## Debye temperature across crystals with the cubic Laves structure: locating a wanted value

We look for a crystal among 10 crystals with the cubic Laves structure with a Debye temperature of 183 K, to within 8 K. Each candidate is calculated separately, using PET-OMAD-S in UPET 0.3.1.

For each candidate, the volume per atom is already available from earlier calculations. The values are as follows.

```
candidate  volume per atom (Å³)
NaZn2                     17.84
RbSb2                     31.69
ScNi2                     13.17
LuAl2                     18.82
NaSb2                     29.20
RbBi2                     35.90
KSb2                      30.83
NaAg2                     20.16
MgZn2                     15.88
CsSb2                     32.82
```

The search is guided by a trend seen in earlier results for crystals with the cubic Laves structure. Those with a larger volume per atom mostly have a lower Debye temperature. The first candidate is RbBi2, and its Debye temperature comes out as 128 K. The result is below the target. We move to a crystal with a smaller volume per atom, RbSb2 at 31.69 Å³, and obtain 183 K. This crystal therefore meets the target of 183 K, and the search is complete after two runs.